Here the task is to find which pressure gives FeNiB (Ima2) a mean nearest-neighbour distance of 2.0748 Å, within 0.0020 Å, and PBEsol calculations in VASP do the work. What we have to work with is a fixed set of settings, namely 0, 4, 8 and 16 GPa.

We start at 0 GPa, which gives 2.1124 Å.

The value so far is too high, and since pressure usually brings the atoms closer together, the next setting to try is 4 GPa, which gives 2.1022 Å.

A straight line through the last two runs reaches the target at about 14.7 GPa. The nearest setting we can use is 16 GPa, and it gives 2.0755 Å.

That is close enough, and with three runs made the search is finished.